Goal: pick, from 11 crystals with the fluorite structure, a crystal with an elastic constant C12 of 84.13 GPa within 4.00 GPa. The elastic constant C12 comes from PBE runs in GPAW, one candidate at a time.

The table below lists the formation energy of each candidate from earlier calculations.

```
candidate,formation energy (eV/atom)
TiO2,-2.7296
CaCl2,-2.3967
HfO2,-3.3883
BaCl2,-2.6250
PtSn2,-0.4355
NiPt2,0.2209
NiCu2,0.4405
SnO2,-1.3853
LuH2,-0.6545
LaH2,-0.6289
CrH2,0.0663
```

The choice draws on earlier results for crystals with the fluorite structure: where the formation energy is higher, the elastic constant C12 is mostly higher as well. We start with SnO2, which gives 45.78 GPa. That is too low, so the next candidate has a higher formation energy: PtSn2, at −0.4355 eV/atom. It gives 71.63 GPa. From the last two results, a linear estimate gives a formation energy of about 0.0238 eV/atom. The closest candidate left is CrH2 (0.0663 eV/atom), which gives 104.31 GPa. The search ends without a match. The results so far and the search rule put the wanted crystal at a formation energy between −0.4355 eV/atom and 0.0663 eV/atom, but no untried candidate falls in that range. The closest result belongs to PtSn2, at 71.63 GPa.